The search covers 8 crystals of space group R3m that contain carbon, looking for a minimum direct gap of 1.323 eV with a tolerance of 0.050 eV. Each candidate is calculated separately with rev-vdW-DF2 in CP2K 2026.2. Earlier calculations give the mean nearest-neighbour distance of each candidate, listed in the table below.

```json
[
  {"candidate": "HfSiC2", "mean nearest-neighbour distance (Å)": 1.972},
  {"candidate": "HfTiC2", "mean nearest-neighbour distance (Å)": 2.069},
  {"candidate": "AuCSN", "mean nearest-neighbour distance (Å)": 1.524},
  {"candidate": "TiSiC2", "mean nearest-neighbour distance (Å)": 1.937},
  {"candidate": "GeSiC2", "mean nearest-neighbour distance (Å)": 1.780},
  {"candidate": "AgCSN", "mean nearest-neighbour distance (Å)": 1.551},
  {"candidate": "LiCSN", "mean nearest-neighbour distance (Å)": 1.485},
  {"candidate": "CuCSN", "mean nearest-neighbour distance (Å)": 1.481}
]
```

The choice is guided by earlier results for crystals of space group R3m that contain carbon: in these, a larger mean nearest-neighbour distance mostly comes with a smaller minimum direct gap.

For CuCSN, the first candidate, the result is 2.326 eV.

This is too high, so a crystal with a larger mean nearest-neighbour distance is next: GeSiC2, with 1.780 Å. It gives 2.104 eV.

A value that is too high calls for a larger mean nearest-neighbour distance, so TiSiC2, whose mean nearest-neighbour distance is 1.937 Å, is calculated next, giving 1.351 eV.

This is the crystal sought, and the search ends.